The aim was to find, among 10 crystals of three elements, one whose mean nearest-neighbour distance is 1.531 Å to within 0.040 Å. I used rev-vdW-DF2 in VASP 6.6.1 and calculated one candidate at a time.

The mean atomic mass of each candidate is already known and is listed below.

| candidate | structure | mean atomic mass (u) |
|---|---|---|
| ZrTeSe | P-6m2 | 99.3 |
| FeB2N3 | R32 | 19.9 |
| W3MoTe8 | Imm2 | 139.0 |
| CuPd2Sn | P4/mmm | 98.8 |
| NbPtS4 | P2/m | 69.4 |
| GePb4C3 | Pmm2 | 117.2 |
| SnPb3O4 | Pm | 100.5 |
| HfSiC2 | Pmm2 | 57.6 |
| WTeO | P-6m2 | 109.1 |
| MgIn2H8 | P-3m1 | 23.8 |

I relied on a trend seen in earlier results for crystals of three elements: where the mean atomic mass is higher, the mean nearest-neighbour distance is mostly larger as well.

I started with MgIn2H8, which gives 1.785 Å.

Since the result is too high, the next candidate has a lower mean atomic mass. I chose FeB2N3 (19.9 u), which gives 1.514 Å.

This crystal is the one I was looking for.